We want the biaxial strain in the (111) plane at which Na3SbO4 (P-43n) has a density of 3.32 g/cm³. A tolerance of 0.01 g/cm³ is allowed. The runs use PET-OMat-S in UPET. Only -2, -1, 0, +1 and +2 % can be used as settings.

Starting at 0 % gives 3.36 g/cm³. So far the value is too high. Physics helps here: stretching a crystal usually lowers its density. The next run therefore uses +2 % and gives 3.32 g/cm³. Close enough. The search stops after two runs.